We want the strain along [1-100] under uniaxial stress at which AlGa5In2P8 (P3m1) has a band gap of 0.59 eV, to within 0.01 eV, and we find it with PBEsol calculations in VASP. Runs are possible at 0, +1, +2 and +3 %, and at no other settings.

To begin with, a run at 0 % gives 0.67 eV.

The opening run sat at one end of the range of settings, and its value was too high. With only one direction left to explore, we move to +1 %, which produces 0.59 eV.

This meets the target of 0.59 eV within the tolerance, so no further runs are needed. In all, the search took two runs.